## The lattice parameter c of Mg2CdSn5O8 (Pm) as a function of pressure

Calculations with r2SCAN+D3(BJ), done in VASP, are used to find the pressure at which the lattice parameter c of Mg2CdSn5O8 (Pm) comes to 9.06 Å, within a tolerance of 0.03 Å. For reference, the available settings are 0, 2, 4 and 6 GPa, and no others.

At 0 GPa, the first calculation yields 9.72 Å.

The value so far is too high. Since pressure usually shortens the lattice parameters, the next run moves to 2 GPa, which gives 9.42 Å.

A linear estimate from the last two runs puts the target near 4.4 GPa. The closest setting that can be used is 4 GPa, and it gives 9.22 Å.

From the last two runs, a linear estimate gives roughly 5.6 GPa. The next run is at 6 GPa, the nearest available setting, with a result of 9.05 Å.

This lies within the tolerance, so the search ends after four runs.

The following table gathers these runs in the sequence in which they were performed.

```
pressure (GPa)  c (Å)
0                9.72
2                9.42
4                9.22
6                9.05
```